# Progress on screening crystals of space group P3m1 that contain carbon by lattice parameter a

This search goes through 12 crystals of space group P3m1 that contain carbon looking for a lattice parameter a of 3.602 Å, within 0.020 Å. We run rev-vdW-DF2 in Quantum ESPRESSO on one candidate at a time.

The mean atomic mass is already known for every candidate and is listed below.

```
candidate    mean atomic mass (u)
HfSi3Ge2C2                  54.00
SiGe5C2                     51.91
Si3GeC2                     30.15
Ti2Ge2SnC                   61.95
Hf3Ge2Pb3C4                112.53
ZrSiSnC                     62.51
GePb5C4                    115.67
GeSn2C                      80.52
GeSnC2                      53.84
SiGePbC                     79.98
Zr2Ge2SnC                   76.40
Hf2Ge2SnC                  105.49
```

Previous calculations on crystals of space group P3m1 that contain carbon show a pattern: where the mean atomic mass is higher, the lattice parameter a is mostly larger as well. This steers our choice.

Starting with Si3GeC2, we get a lattice parameter a of 3.036 Å. The value is too low, so we went for GeSn2C, which has a higher mean atomic mass of 80.52 u. It gives 3.478 Å. That is too low, so we moved to a crystal with a higher mean atomic mass: Hf3Ge2Pb3C4, at 112.53 u. It gives 3.613 Å. This is the one we were looking for, found after three runs.